Goal: among 12 crystals that contain potassium, find one with a transverse speed of sound of 2.11 km/s within 0.05 km/s. The transverse speed of sound is computed with PET-MAD-S 1.6+D3(BJ) in UPET 0.3.1 for one candidate after another.

I start from the mean atomic mass, which is available for all candidates:

| candidate | structure | mean atomic mass (u) |
|---|---|---|
| KHgSb | P6_3/mmc | 120 |
| Cs7KF8 | Fm-3m | 70 |
| KSbS2 | R-3m | 56 |
| K2Ca2BrCl5 | Cmmm | 42 |
| KCoO2 | R-3m | 33 |
| Rb2KF3 | C2/c | 45 |
| K4AgAuP2 | C2/m | 65 |
| RbK5F6 | C2/m | 33 |
| CsK2P | Heusler | 61 |
| Rb5KF6 | C2/m | 48 |
| CsKF2 | P4/mmm | 53 |
| K4Ag2BiAs | Amm2 | 82 |

Earlier results for crystals that contain potassium show that those with a higher mean atomic mass mostly have a lower transverse speed of sound. This relation guides the choice among the candidates.

1. The first candidate is CsKF2, with a transverse speed of sound of 1.43 km/s.
2. Since the result is below the target, I picked a crystal with a lower mean atomic mass: KCoO2, at 33 u. It gives 4.24 km/s.
3. A linear estimate from the last two results points to a mean atomic mass near 48 u. The closest remaining crystal is Rb5KF6, at 48 u, which gives 2.01 km/s.
4. From the last two runs, a straight line reaches the target at a mean atomic mass of about 47 u. I took Rb2KF3 (45 u), the nearest one left, and got 2.13 km/s.

The result meets the target value 2.11 km/s, so this is the crystal I was looking for.